# On the pressure required for a prescribed minimum direct gap of Ga2O3 (R-3c)

At which pressure does the minimum direct gap of Ga2O3 (R-3c) attain 4.69 eV, within a tolerance of 0.02 eV? This question is addressed by HSE06@PBE calculations in GPAW. All calculations were performed on structures previously relaxed at the PBEsol level. Calculations could be carried out only at 0, 1.5, 3 and 6 GPa.

The first run, at 1.5 GPa, gives 4.75 eV. Because the value is too high and one run alone does not reveal which way to proceed, a second calculation at 0 GPa is carried out. It returns 4.66 eV. With the target of 4.69 eV falling between the results for 0 GPa and 1.5 GPa, and no further setting available between them, the search ends without a result inside the tolerance. The nearest value, 4.66 eV, is obtained for 0 GPa. By linear interpolation, the target would correspond to approximately 0.5 GPa.